I want to find which of the 10 crystals of space group I4_1/a reaches a Grüneisen parameter of 1.27, within 0.02. To answer this I calculate one candidate at a time with PBEsol in Quantum ESPRESSO 7.5. For each candidate, the shear modulus is known from earlier calculations:

| candidate | shear modulus (GPa) |
|---|---|
| NaReO4 | 14 |
| NaIO4 | 16 |
| BaWO4 | 25 |
| WPbO4 | 25 |
| ZrSiO4 | 110 |
| MoPbO4 | 27 |
| HfGeO4 | 98 |
| ZrGeO4 | 92 |
| SrWO4 | 33 |
| CaMoO4 | 37 |

Earlier results for crystals of space group I4_1/a show that those with a higher shear modulus mostly have a smaller Grüneisen parameter. This relation guides the choice among the candidates. First run: WPbO4, giving 1.43. That is too high, so the next candidate should have a higher shear modulus. I chose CaMoO4, whose shear modulus is 37 GPa. It gives 1.26. That is within tolerance of the target, so this is the crystal the search was for.